**Finding the strain along [001] under uniaxial stress that gives SrTiO3 (Amm2) a set minimum direct gap**

At which strain along [001] under uniaxial stress would the minimum direct gap of SrTiO3 (Amm2) come to 2.16 eV, within 0.05 eV? We answered this with PBEsol runs in GPAW. Only the settings -3, 0, +1.5 and +3 % were accessible to the calculations.

At −3 %, the first result was 2.02 eV.

With the first run at one end of the range and its value too low, the remaining settings all lay on one side. We ran 0 % next and obtained 2.27 eV. Between the neighbouring settings −3 % and 0 % the result passed the target of 2.16 eV, but both values were outside the tolerance. We therefore recorded 0 %, whose value of 2.27 eV was closest, and noted that a straight line between the two results reached the target at about −1.3 %.